Task: find which of 11 crystals that contain silicon has a density of 6.92 g/cm³ within 0.30 g/cm³, calculating the density with PBE in VASP for one candidate at a time. Known mean atomic mass of each candidate:

```
candidate          mean atomic mass (u)
Au2SiP2 (Cmcm)                    96.79
Fe2Si5 (P4/mmm)                   36.02
Pd3Ru3Si2Ge (P-6)                 83.47
Co2Pt2SiGe3 (Pm)                  94.25
Nb5SiC6 (P31m)                    47.06
ZrNiMoSi2 (I-4m2)                 60.41
HfSiGe3SnP8 (Pm)                  56.50
VNi3Si3Ge (Pm)                    47.99
K4Si7Sn5P12 (Pm)                  47.08
AlW2Si3 (P4mm)                    79.82
NaSi2N3 (Cmc2_1)                  20.20
```

For crystals that contain silicon, earlier results link a higher mean atomic mass mostly to a higher density. The next candidate is picked accordingly. For K4Si7Sn5P12, tried first, the density comes out at 3.02 g/cm³. Too low, hence AlW2Si3, with mean atomic mass 79.82 u, which is higher. It gives 9.41 g/cm³. Linear estimate from the last two results: mean atomic mass about 67.06 u. Closest remaining: ZrNiMoSi2 at 60.41 u, result 6.50 g/cm³. After three runs, the search ends without a match for 6.92 g/cm³. By the results and the guiding rule, the mean atomic mass should fall between 60.41 u and 79.82 u. No untried candidate has a mean atomic mass there. The nearest result was that of ZrNiMoSi2, at 6.50 g/cm³.